B3AsN2 (I-4m2) and its density: a scan of biaxial strain in the (001) plane

The aim is to find the biaxial strain in the (001) plane at which the density of B3AsN2 (I-4m2) reaches 4.417 g/cm³, to within 0.010 g/cm³. This is determined from calculations with PBE in VASP. Results can only be obtained for -1.6, -0.8, 0, +0.8 and +1.6 %.

The first run, at 0 %, gives 4.524 g/cm³.

At this stage the result is too high. It is known that stretching a crystal usually lowers its density, so the search moved to +1.6 %, which gave 4.417 g/cm³. The result is within the tolerance, and no further runs are needed.